Calculations with PBE, carried out in CP2K 2026.2, were used to determine the biaxial strain in the (0001) plane at which the volume per atom of MgZrB2O6 (R-3) equals 10.041 Å³ within 0.010 Å³. Results exist for the settings -2.25, -1.5, -0.75 and 0 % only. Intermediate settings were not computed.

The first run, at 0 %, gives 10.299 Å³. As stretching a crystal usually gives it more volume, and the value obtained so far was too high, the search continued with -0.75 %. The result was 10.211 Å³. A straight line through the last two runs reaches the target at about -2.20 %. The nearest available setting is -2.25 %, which gives 10.037 Å³. This is within the tolerance, and the search ends here.